At what biaxial strain in the (001) plane does the minimum direct gap of GeC (zinc blende) reach 3.25 eV, within 0.03 eV? Calculations with PBE in Quantum ESPRESSO answer this question. The settings open to calculation are -2, -1, 0, +1 and +2 %.

A first calculation at 0 % gives 3.17 eV. The value falls short of the target. To learn the direction, we try -1 %, which gives 3.27 eV. With this result the target is met within the tolerance. In total the search took two runs. The exact target of 3.25 eV would lie at roughly -0.80 %, by interpolation between the runs.